We ask at which biaxial strain in the (001) plane the density of Cd4HgTe5 (I-4) reaches 6.23 g/cm³, within 0.01 g/cm³, and answer this with Stillinger-Weber calculations in LAMMPS. Runs are available at -1, 0, +1 and +2 % and at no other settings.

A first run at 0 % returns 6.31 g/cm³.

The value so far is too high. Since stretching a crystal usually lowers its density, the next run moved to +1 %, which gave 6.25 g/cm³.

The result moved toward the target without reaching it, so the next run goes further, to +2 %. It yields 6.19 g/cm³.

We could not find a setting within the tolerance of the target. The neighbouring settings +1 % and +2 % give results on either side of 6.23 g/cm³, and +1 % is the closer one at 6.25 g/cm³. A linear estimate between them reaches the target near +1.3 %.